### Picking one of the crystals of three elements by its density

There are 10 crystals of three elements to choose from. The target is a density of 0.835 g/cm³, with a tolerance of 0.100 g/cm³. The candidates are calculated one after another with PBE in VASP. The mean atomic mass does not need to be calculated. The table lists it for every candidate.

```
candidate  structure  mean atomic mass (u)
GaInN           P6mm                  66.2
Cd3HgSe4       P-4m2                 106.7
PtSn2Te3      P6/mmm                 135.9
RbGe2Sb3    P6_3/mmc                  99.3
LuAl3N4        P-43m                  39.0
Mg3Cd2Te3       R-3m                  85.1
NaBe5H        P6/mmm                   9.9
Cd3AgS4        Pm-3m                  71.7
ScPt3S         P-6m2                 132.5
NbSnSe4       P4/mmm                  87.9
```

The choice of candidate follows earlier results. For crystals of three elements, the mean atomic mass and the density mostly rise together. First, Cd3AgS4 is calculated. The result is 5.865 g/cm³. This is too high. The next choice is NaBe5H, which has a lower mean atomic mass of 9.9 u. Its result is 0.779 g/cm³. The result lies within the tolerance. This crystal is the answer, found after two runs.